**Determining the biaxial strain in the (0001) plane needed for a given mean nearest-neighbour distance of InN (wurtzite)**

We wish to determine the biaxial strain in the (0001) plane that brings the mean nearest-neighbour distance of InN (wurtzite) to 2.1910 Å, to within 0.0007 Å. The calculations are made in SevenNet 0.13.0 with SevenNet-l3i5. It should be kept in mind that runs are possible at 0, +0.5, +1 and +1.5 % and at no other settings.

To begin with, we try 0 %, and the result is 2.1851 Å.
Our result is too low, and we use what is known to decide the next step. As stretching a crystal usually moves its atoms apart, the appropriate setting is +0.5 %. With it we obtain 2.1910 Å.
Since this value is close enough to the target of 2.1910 Å, the search is complete. It took two runs.